At which strain along the line at right angles to a shortest lattice vector under uniaxial stress does the work function of Zr2Sn2Se7S (single layer) come to 5.816 eV, within 0.005 eV? Calculations with WC in GPAW 26.7.0 with local orbitals are used to answer this. The structures used had previously been relaxed with PBEsol. Calculations are available only at the following settings: -1.2, 0, +1.2 and +2.4 %.

The search begins at 0 %, which gives 5.848 eV.

This is too high, and one run does not show which way to move, so a second run is made at -1.2 %. It gives 5.819 eV. As this falls within the tolerance, the search is complete.